Search over the thickness of a film with (10-10) faces for a desired density of states near the Fermi level of Ti2NbAl3 (P-3m1)

The target is a density of states near the Fermi level of 0.883 states/eV per atom for Ti2NbAl3 (P-3m1), to within 0.010 states/eV per atom. Runs with PBEsol in GPAW 26.7.0 at different values of the thickness of a film with (10-10) faces are used to locate it. The available settings for this search are 3.9, 7.8, 11.7 and 15.6 Å, so the answer has to be taken from these alone.

At 11.7 Å, the starting point, the result is 0.840 states/eV per atom. The first value is too low. A run at 15.6 Å is needed to establish the direction, and it gives 0.789 states/eV per atom. Moving the other way, to 7.8 Å, gives 0.887 states/eV per atom. Since this matches the target of 0.883 states/eV per atom within the tolerance, no further runs are needed.